Which of 8 crystals of space group Cm has a transverse speed of sound of 4.9 km/s, within 0.1 km/s? To answer this, we calculate the transverse speed of sound with PET-OMAD-S in UPET, one candidate at a time.

The mean atomic mass is already known for every candidate and is listed in the table below.

| candidate | mean atomic mass (u) |
|---|---|
| Sc3AlGaIn3N8 | 43.0 |
| Sc3AlInN5 | 34.7 |
| Si9C | 26.5 |
| Tl2Bi2TeSe3 | 148.9 |
| Li2TiCu2S4 | 35.2 |
| Ta2SbPS2 | 96.5 |
| Nb3AsP2 | 69.3 |
| SiGe11 | 68.9 |

Earlier results for crystals of space group Cm show that those with a higher mean atomic mass mostly have a lower transverse speed of sound, and this guides the choice of candidates.

The search starts with Li2TiCu2S4, which gives 2.6 km/s.

As the value falls short of the target, a crystal with a lower mean atomic mass is chosen next. This is Si9C, at 26.5 u, and the result is 4.9 km/s.

That is close enough to 4.9 km/s, and the search ends with this crystal.